Finding the share of Al replaced by Ga that gives Al4SbAs3 (Pmm2) a wanted formation energy

The task: find the share of Al replaced by Ga at which Al4SbAs3 (Pmm2) has a formation energy of -0.52 eV/atom, to within 0.01 eV/atom. Each run is an r2SCAN calculation in GPAW. The choice is limited to 0, 25, 50, 75 and 100 %, the only settings at which runs can be made.

At 75 %, the first result is -0.42 eV/atom.
This is above the target, but one point does not give a direction. A second run at 50 % gives -0.45 eV/atom.
That step went the right way but not far enough, so we go on to 25 %. It gives -0.49 eV/atom.
A linear estimate from the last two runs points to about 6 %, so we run at 0 %, the closest setting, and get -0.52 eV/atom.
This is within the tolerance, so the search stops here.